# Selecting from crystals that contain arsenic by shear modulus

The question here is which of the 9 crystals that contain arsenic comes to a shear modulus of 40 GPa, to within 1 GPa. Calculations are done one candidate at a time, with PET-MAD-S 1.6 in UPET.

The candidates and their volumes per atom, as obtained in earlier calculations, are as follows:

```
candidate     structure  volume per atom (Å³)
Al2GaAs3          I-4m2                  22.9
Ga4Sb3As          P-43m                  27.3
In3SbAsP           Imm2                  29.5
Sr2ZrAs4C          C2/m                  21.7
GaIn6As7            R3m                  27.6
ZnBeSn2As4          I-4                  23.8
Ga3In3Sb2As4         Cm                  27.6
Al8As5P3             Cm                  22.0
Al2InSb2As        I-4m2                  28.8
```

Earlier results for crystals that contain arsenic show that those with a larger volume per atom mostly have a lower shear modulus, and this guided the choice of candidates.

The first candidate is Al8As5P3, with a shear modulus of 42 GPa. To bring the value down, a candidate with a larger volume per atom is needed. Al2GaAs3, whose volume per atom is 22.9 Å³, gives 40 GPa. The search ends with this crystal, whose result is within the tolerance.